Here is how I found the biaxial strain in the (001) plane at which ZrTiSi2 (P2_1/m) has a volume per atom of 16.18 Å³, to within 0.02 Å³. All runs were done with MACE-MPA-0 in MACE. The settings open to us are -0.8, 0, +0.8 and +1.6 %, and no other values can be run.

The first run, at +0.8 %, gave 16.47 Å³.

Since the value was too high and stretching a crystal usually gives it more volume, the sensible next step was 0 %. It gave 16.33 Å³.

On a straight line through the previous two points the target falls at about -0.86 %. Taking the nearest setting, -0.8 %, gave 16.18 Å³.

Since this lies within the tolerance, the search was complete after three runs.